### Finding the shear strain between [1-100] and [11-20] at which Al5InAs6 (P3m1) reaches a target band gap

Calculations with AM05 in SIESTA are used to locate the shear strain between [1-100] and [11-20] at which Al5InAs6 (P3m1) has a band gap of 0.877 eV, within 0.010 eV. Calculations are available only at 0, +1.2, +2.4 and +3.6 %.

The search starts at 0 %, where the result is 1.106 eV. A value that is too high at the extreme setting of the range leaves only one direction open. The search continued with +2.4 % and obtained 0.960 eV.

A linear estimate from the last two runs places the target near +3.8 %. The closest setting that can be used is +3.6 %, and it yields 0.880 eV. This lies within the tolerance, and the search ends after three runs.